## A search over crystals that contain iodine for a chosen volume per atom

The task is to find, among 15 crystals that contain iodine, a crystal whose volume per atom is 40.254 Å³ to within 0.800 Å³. Each candidate is calculated in turn with PBE+D3(BJ), using VASP 6.6.1.

The mean atomic mass of every candidate is known in advance and is given in the following table.

```
candidate     structure  mean atomic mass (u)
LaI2             I4/mmm                   131
VI2           CdI2 type                   102
TiIN               Pmmn                    63
BiI         zinc blende                   168
CdHg3I8           P-42m                   144
As2Te2ICl          P3m1                    95
Ni3CuI8            C2/m                   105
AlGa2Pd3I2        I-4m2                    92
Mg2PI               R3m                    52
HfIN               R-3m                   106
Be2I3Br              Cm                    80
CsPbICl2         P4/mmm                   108
La3YI4O4           I4mm                    90
Mg4AsI5          I4/mmm                    81
AgI              P4/nmm                   117
```

The choice of candidates is guided by earlier results for crystals that contain iodine, in which a higher mean atomic mass mostly comes with a larger volume per atom.

The calculation for AgI, our first candidate, yields 30.072 Å³. Too low. A crystal with a higher mean atomic mass should bring us closer, so we try CdHg3I8 with 144 u, which gives 40.221 Å³. The search among the crystals is complete, since this one meets the target of 40.254 Å³.